A target minimum direct gap and where to find it among crystals of space group R-3m

The goal is a minimum direct gap of 1.82 eV, within 0.10 eV, found among 13 crystals of space group R-3m. The minimum direct gap of each candidate is calculated in turn with r2SCAN+rVV10 in VASP 6.6.1. The crystal structures were relaxed beforehand with r2SCAN. The table below gives the mean atomic mass of each candidate, which is known beforehand.

```
candidate  mean atomic mass (u)
SrZrN2                     51.7
SnCN2                      39.7
MgSiN2                     20.1
Al2CO                      20.5
ZrGeO4                     38.0
Ge4TeS3                    64.3
SnPb4S5                   110.8
Sc4InN5                    36.5
GaSb                       95.7
YSc4N5                     33.9
Sn2SeS3                    68.8
BAs                        42.9
BP                         20.9
```

Earlier results for crystals of space group R-3m show that those with a higher mean atomic mass mostly have a smaller minimum direct gap. We use this to choose the next candidate.

The search opens with SnCN2, whose minimum direct gap is 1.63 eV. Since the result is too low, we turn to Sc4InN5, which has a lower mean atomic mass (36.5 u). It gives 1.78 eV. This is the one. No further candidates are needed.